Which of 8 crystals that contain zirconium has an effective hole mass of 0.484 mₑ, within 0.030 mₑ? The effective hole mass is calculated with HSE06 in VASP, one candidate at a time.

For each candidate, the minimum direct gap from previous calculations is given in the table below.

| candidate | minimum direct gap (eV) |
|---|---|
| Ba3Zr2TiO9 (P-3m1) | 4.321 |
| MgZrTlIr (F-43m) | 1.618 |
| Zr2HfSiC4 (P3m1) | 1.681 |
| ZrIrSb (half-Heusler) | 2.600 |
| MgZrAlIr (F-43m) | 2.030 |
| BaZrN2 (P4/nmm) | 2.117 |
| CaZrAl2O6 (R32) | 5.358 |
| ZrO2 (Pca2_1) | 5.713 |

Earlier results for crystals that contain zirconium show that a larger minimum direct gap mostly comes with a larger effective hole mass. This trend guides the choice of candidates.

The search starts with Ba3Zr2TiO9, which gives 1.186 mₑ. The result is too high. The next candidate, MgZrAlIr, has a smaller minimum direct gap (2.030 eV) and gives 0.561 mₑ. Linear estimation from the last two results places the target near a minimum direct gap of 1.748 eV. The closest remaining candidate is Zr2HfSiC4, at 1.681 eV, which gives 1.081 mₑ. For Zr2HfSiC4, the result departed from the target, in contrast to the expected trend. This shows that the minimum direct gap alone does not decide the result. The search continues. With the result too high, the search turns to a smaller minimum direct gap. MgZrTlIr, with 1.618 eV, gives 0.472 mₑ. The search ends here, since this crystal meets the target within the tolerance.